# Matching a target lattice parameter c in Zn2CdHgS4 (P3m1) through the share of Zn replaced by Be

Here the goal is a lattice parameter c of 13.0191 Å for Zn2CdHgS4 (P3m1), within 0.0200 Å, and the setting to vary is share of Zn replaced by Be. All runs use PBE in GPAW 26.7.0. The available runs are at 0, 33.3, 50, 83.3 and 100 %, and computing at any other setting was not possible.

First try: 33.3 %, which gives 13.1594 Å. To see which way to go from a value that is too high, a second run at 0 % is needed. It gives 13.3029 Å. Drawing a straight line through the last two points puts the target near 66 %. At 50 %, the closest setting available, the result is 13.0977 Å. The last two results, joined by a straight line, hit the target at roughly 69 %. So next is 83.3 %, giving 13.0095 Å. That is within tolerance of the target, so the search stops here.